Which of these 11 crystals of space group Fd-3m has a minimum direct gap of 3.3 eV, within 0.1 eV? To find out, I calculate the minimum direct gap for one candidate at a time with PBEsol in FLEUR MaX-R8.1. The crystal structures were relaxed beforehand with a different method, PBE. The mean atomic mass of each candidate is already known and is listed below.

| candidate | mean atomic mass (u) |
|---|---|
| LiRhO2 | 35.5 |
| PtS2 | 86.4 |
| TiO2 | 26.6 |
| Y2Ti2O7 | 35.0 |
| Si3N4 | 20.0 |
| Ta2Pb2O7 | 80.8 |
| SnS2 | 60.9 |
| Y2Hf2O7 | 58.8 |
| Sn3N4 | 58.9 |
| Cd2Sb2O7 | 52.8 |
| Y2Zr2O7 | 42.9 |

The choice was guided by earlier results for crystals of space group Fd-3m, where those with a higher mean atomic mass mostly had a smaller minimum direct gap.

Starting with PtS2, the result was 1.3 eV. That is too low, so the next candidate has a lower mean atomic mass: Cd2Sb2O7, with 52.8 u. It gave 0.5 eV. The result for Cd2Sb2O7 did not follow the rule of thumb and moved away from the target. The mean atomic mass is clearly not the only thing that matters, so I kept going. Since the result is below the target, I moved to a lower mean atomic mass and took Si3N4 (20.0 u), which gave 3.3 eV. Since that is close enough to 3.3 eV, this crystal is the one the search was meant to find, and the search ends after three runs.